At which pressure does the volume per atom of PbS (rock salt) come to 25.004 Å³, within 0.090 Å³? Calculations with PET-OMAD-S in UPET are used to answer this. Runs can be performed at 0, 1, 2 and 3 GPa, and at no other setting.

Run 1 is made at 0 GPa and gives 25.736 Å³. It is known that pressure lowers the volume per atom. As the value was too high, the search moved to 1 GPa, and the result was 25.268 Å³. The linear estimate from the last two runs is about 1.6 GPa. The run is made at 2 GPa, the nearest available setting, and gives 24.840 Å³. The search ends without a match. The settings 1 GPa and 2 GPa are adjacent, and their results bracket the target of 25.004 Å³, yet both fall outside the tolerance. The closest result, 24.840 Å³, belongs to 2 GPa. A straight line between the two results meets the target at approximately 1.6 GPa.